### Finding the share of Ga replaced by In that gives Ga3AlN4 (Pmc2_1) a desired density

Calculations with PBE in Quantum ESPRESSO 7.5 are used to determine the share of Ga replaced by In at which Ga3AlN4 (Pmc2_1) reaches a density of 5.59 g/cm³, allowing a deviation of 0.10 g/cm³. Calculations are available only at 0, 50, 83.3 and 100 %, so the answer can be given only in terms of these settings.

The first setting tried is 83.3 %, which gives 6.03 g/cm³. This is too high, and a single run does not show in which direction the setting should move, so a second run is made at 50 %, giving 5.79 g/cm³. A linear estimate based on the last two runs puts the target near 22 %. Since the closest setting available is 0 %, the run is made there, with a result of 5.28 g/cm³. Since the target of 5.59 g/cm³ falls between the results at 0 % and 50 %, two adjacent settings, and neither is within the tolerance, the search concludes without a match. The nearer of the two is 50 %, which gave 5.79 g/cm³, and a linear interpolation suggests that the target would be reached near 30 %.